**Finding the share of Hf replaced by Ti that gives HfNiSn (half-Heusler) the wanted entropy at 298 K**

Using PET-OMAD-S in UPET, I search for the share of Hf replaced by Ti at which the entropy at 298 K of HfNiSn (half-Heusler) equals 29.3 J/(K·mol of atoms), within 0.2 J/(K·mol of atoms). For this question, I am limited to 0, 25, 50, 75 and 100 %.

The first run, at 75 %, gives 30.5 J/(K·mol of atoms). The value so far is too high, but I do not yet know which way to go. A second run at 25 % gives 32.8 J/(K·mol of atoms). The last step went the wrong way, so I try 100 %, on the other side. It gives 29.2 J/(K·mol of atoms). With this I have reached 29.3 J/(K·mol of atoms) within the tolerance, after three runs in all.